Ge3Sn3N8 (Pm): setting the volume per atom by biaxial strain in the (001) plane

Goal: find the biaxial strain in the (001) plane at which Ge3Sn3N8 (Pm) has a volume per atom of 14.02 Å³ within 0.03 Å³, using PBEsol calculations in VASP. At settings other than -3, -2, -1 and 0 %, no runs can be done.

At 0 %, the first run gives 14.20 Å³.

It is known that stretching a crystal usually gives it more volume. With the current value too high, that points to -2 %, and the run there gives 13.86 Å³.

Following a straight line through the last two runs leads to about -1.1 %. At -1 %, nearest to that, the result is 14.03 Å³.

This falls within the tolerance, so the search for 14.02 Å³ ends with three runs.